The question addressed here was at which biaxial strain in the (001) plane the minimum direct gap of CaTe (rock salt) would equal 2.33 eV to within 0.01 eV. It was answered with LDA calculations in GPAW. Before the properties were calculated, each structure had been relaxed at the PBEsol level. The grid of settings comprised -3.6, -2.4, -1.2 and 0 % only.

The search began at -1.2 %, where the value was 2.49 eV.

A second run was needed to determine the direction, because the value was too high. At -3.6 % it gave 2.33 eV.

This was within the tolerance, and the search ended.